**Solution: tuning the Young's modulus of C (diamond) through the biaxial strain in the (001) plane**

The task is to find the biaxial strain in the (001) plane that brings the Young's modulus of C (diamond) to 1029.0 GPa within 10.0 GPa. I use PBEsol in Quantum ESPRESSO for each run. Only the following settings can be computed: -2.4, -1.2, 0, +1.2 and +2.4 %.

Starting at 0 %, I get 1140.5 GPa. The value is above the target. To learn which direction lowers it, I run a second point at +1.2 % and get 1086.4 GPa.

A linear estimate from the last two runs puts the target at about +2.5 %. I use the nearest setting, +2.4 %, and obtain 1032.8 GPa. That is close enough to the target of 1029.0 GPa, and I stop.